**Finding a crystal with a given bulk modulus among crystals of space group P-3m1**

There are 14 crystals of space group P-3m1 to choose from. The aim is a bulk modulus of 32.9 GPa, within 7.0 GPa. Candidates are calculated one after the other with PET-OMAD-S in UPET 0.3.1. Each candidate's volume per atom is available from earlier calculations. These values appear in the table that follows.

| candidate | volume per atom (Å³) |
|---|---|
| Cd6SeS5 | 20.15 |
| Ga3Ni2 | 13.53 |
| Ca3Bi2 | 33.78 |
| BaSr2Hg3 | 31.50 |
| Cd2SnS3 | 20.95 |
| W2MoO9 | 13.73 |
| Sc3AuRh2 | 17.03 |
| Y3CuAu2 | 21.68 |
| Mg2PbSe2S | 21.86 |
| MgPb2SeS2 | 23.66 |
| ScAl2Ni3 | 12.86 |
| Y2O3 | 13.23 |
| Al2SbAs | 20.45 |
| ScAlInN3 | 10.65 |

We draw on earlier results for crystals of space group P-3m1. In these, a larger volume per atom usually comes with a lower bulk modulus. The search is guided accordingly.

The search starts with Sc3AuRh2, which gives 128.7 GPa. The result lies above the target. We therefore turn to a crystal with a larger volume per atom: BaSr2Hg3, at 31.50 Å³. Its value is 29.1 GPa. With this result the target is met. The search ends here.